The target was a density of 8.0 g/cm³ for La2ZnNiSb4 (P-4m2), within 0.1 g/cm³, reached by varying the pressure. The calculations used PBE in SIESTA. Runs were possible only at 0, 2, 4 and 8 GPa.

At 0 GPa, the first run gave 7.3 g/cm³. The value so far was too low. Since pressure raises the density, the next run used 4 GPa, which gave 7.7 g/cm³. From a straight line through the last two points, the target lay at about 7.0 GPa. A run at the nearest available setting, 8 GPa, returned 8.0 g/cm³. That met the target of 8.0 g/cm³ within the tolerance, which closed the search.

The runs were carried out in the following order.

| pressure (GPa) | density (g/cm³) |
|---|---|
| 0 | 7.3 |
| 4 | 7.7 |
| 8 | 8.0 |